The task is to identify, among 11 crystals of space group Cm that contain arsenic, one with a volume per atom of 24.0 Å³ within 0.4 Å³. Calculations with SevenNet-0 in SevenNet 0.13.0 are carried out for one candidate at a time. Each candidate's mean atomic mass, known beforehand, is given in the following table.

| candidate | mean atomic mass (u) |
|---|---|
| AlIn4AsP4 | 69 |
| AlGa2As3 | 65 |
| Ga4Sb3As | 90 |
| Al4SbAs2P | 51 |
| Al2In3As2P3 | 64 |
| Al3GaAsP3 | 40 |
| In3SbAs2 | 103 |
| GaIn3AsP3 | 73 |
| Al2Ga3InAs2N4 | 49 |
| Al2Ga3InAs4N2 | 59 |
| GaIn5As5P | 87 |

Earlier results for crystals of space group Cm that contain arsenic show that those with a higher mean atomic mass mostly have a larger volume per atom, and this guides the choice of candidates.

1. The first candidate is GaIn5As5P, whose volume per atom comes out as 28.0 Å³.
2. As the value is too high, the search moved to a lower mean atomic mass, taking AlIn4AsP4 (69 u). The outcome was 25.7 Å³.
3. A straight line through the last two results places the target at a mean atomic mass of about 56 u. Of the remaining candidates, Al2Ga3InAs4N2 comes nearest, at 59 u, and it gave 19.5 Å³.
4. A linear estimate from the last two results suggests a mean atomic mass of roughly 66 u. The closest remaining candidate is AlGa2As3, with 65 u, whose calculation yielded 23.7 Å³.

This identifies the crystal sought, and no further candidates need to be examined.